This section finds the thickness of a film with (100) faces giving GaAlAs2 (P-4m2) an ionisation energy of 5.12 eV, within 0.01 eV, using PBE calculations in GPAW. No runs are provided outside the set 6.1, 10.2, 14.3 and 18.3 Å.

A first calculation at 18.3 Å gives 5.09 eV. The search started at an end of the setting range. That run gave a value below the target, so the remaining candidates all lie on one side of it. 10.2 Å is next and gives 5.12 eV. That lies within the tolerance, so no further runs are made.